# Which of the films that contain iron has the wanted net spin moment per atom

This entry searches 10 films that contain iron for one with a net spin moment per atom of 0.41 μB, allowing 0.06 μB. I calculate candidates in turn with PBEsol, using VASP 6.6.1. Below, the candidates are listed with their density of states near the Fermi level, taken from earlier calculations.

| candidate | crystal structure | film | DOS within 0.2 eV of the Fermi level (states/eV per atom) |
|---|---|---|---|
| FeCo(010) | Cmmm | 15.9 Å | 0.95 |
| FeCoB2(100) | I-4m2 | 5.8 Å | 0.70 |
| FeMo(010) | Cmme | 6.3 Å | 0.97 |
| Ga2Fe3Ru3(110) | – | 8 Å, Ru at the surface | 1.01 |
| Fe3Ni2(110) | C2/m | 11.3 Å | 0.98 |
| MnFeNi2(110) | Pmmm | 4.0 Å | 0.96 |
| FeB4(010) | Pnnm | 7.9 Å | 0.32 |
| FeBi2(101) | I4/mcm | 4.4 Å | 0.95 |
| FeNi2Pd2Pt(100) | C2 | 4.3 Å | 1.16 |
| FeSn2(101) | I4/mcm | 6.1 Å | 0.81 |

For films that contain iron, those whose density of states near the Fermi level is higher have mostly had a net spin moment per atom that is larger as well, according to earlier results. That guides which candidate comes next.

FeNi2Pd2Pt(100) is calculated first and gives 0.91 μB. That is too high, so the next candidate should have a lower density of states near the Fermi level: Ga2Fe3Ru3(110), with 1.01 states/eV per atom. It gives 0.88 μB. Too high, so I pick FeSn2(101), whose density of states near the Fermi level is lower at 0.81 states/eV per atom. Its result is 0.63 μB. A straight line through the last two results puts the target at a density of states near the Fermi level of about 0.63 states/eV per atom. Of those left, FeCoB2(100) comes nearest (0.70 states/eV per atom). It gives 0.38 μB. This is the crystal that was looked for, so the search ends here.